### Identifying a crystal with the required change in volume per atom among tin-doped crystals

The aim is to identify which of 10 tin-doped crystals has a change in volume per atom of 0.412 %, within 0.100 %. The change in volume per atom is calculated for one candidate at a time, using PBE+D3(BJ) in VASP. Values of the distance to the site's neighbours from earlier calculations are available for each candidate and are shown in the table below.

\begin{tabular}{lrrr}
\hline
candidate & crystal structure & defect & mean distance to neighbours (Å) \\
\hline
BiI & C2/m & Sn-doped, cell of 24 atoms & 3.13 \\
HfSe2 & CdI2 type & Sn-doped, cell of 27 atoms & 2.73 \\
GaIn3S4 & P3m1 & Sn-doped, cell of 32 atoms & 2.67 \\
Al3Ga5Se8 & P3m1 & Sn-doped, cell of 48 atoms & 2.70 \\
AlPS4 & P-42c & Sn-doped, cell of 24 atoms & 2.59 \\
Pt3Se4S2 & P-3m1 & Sn-doped, cell of 36 atoms & 2.67 \\
GaSe & P6\_3/mmc & Sn-doped, cell of 32 atoms & 2.64 \\
Sb4SeS5 & Cm & Sn-doped, cell of 30 atoms & 2.79 \\
GaIn3Se3S & P3m1 & Sn-doped, −1.6\% biaxial strain in the (0001) plane, cell of 32 atoms & 2.73 \\
GaTe & P6\_3/mmc & Sn-doped, cell of 32 atoms & 2.82 \\
\hline
\end{tabular}

Previous calculations on tin-doped crystals show a tendency for the change in volume per atom to be smaller when the distance to the site's neighbours is larger. This tendency informs the choice of the next candidate. For Sn-doped Sb4SeS5, the first crystal considered, the calculation gives -0.492 %. This is too low, so a crystal with a smaller distance to the site's neighbours is chosen next: Sn-doped GaIn3S4, with a distance to the site's neighbours of 2.67 Å. It gives 0.792 %. Fitting a straight line to the last two points gives a distance to the site's neighbours of roughly 2.71 Å for the target. Among the candidates left, Sn-doped Al3Ga5Se8, with 2.70 Å, is closest. Its result is 0.453 %. This crystal is therefore the one sought, and the search ends after three runs.